## Tuning the maximum zone-centre phonon frequency without LO shift of Ta2O5 (Cmmm) through the strain along [010] under uniaxial stress

We want to find the strain along [010] under uniaxial stress at which the maximum zone-centre phonon frequency without LO shift of Ta2O5 (Cmmm) reaches 851 cm⁻¹, within 3 cm⁻¹. To answer this, we run PBE calculations in VASP 6.6.1. Calculations can be run only at the settings -2, -1, 0, +1 and +2 %.

We start with 0 % and obtain 833 cm⁻¹. The result falls short of the target, and we do not yet know which way to go. So we try +1 %, where the value is 817 cm⁻¹. If we draw a straight line through the last two results, it meets the target near -1.1 %. We therefore run at -1 %, the closest available setting, and obtain 851 cm⁻¹. This is within the tolerance, so the search ends here.